We ask at which biaxial strain in the (0001) plane the static permittivity of ScInN2 (R-3m) reaches 45.67 within 0.30, and answer this with PBE calculations in VASP 6.6.1. We compute this quantity only at -0.5, 0, +0.5 and +1 %.

The first run, at 0 %, gives 47.45. The value exceeds the target. Since one run does not reveal the direction, we calculate a second point at -0.5 % and obtain 45.53. With this value inside the tolerance around the target of 45.67, the search concludes. The runs, interpolated, reach precisely 45.67 at approximately -0.464 %.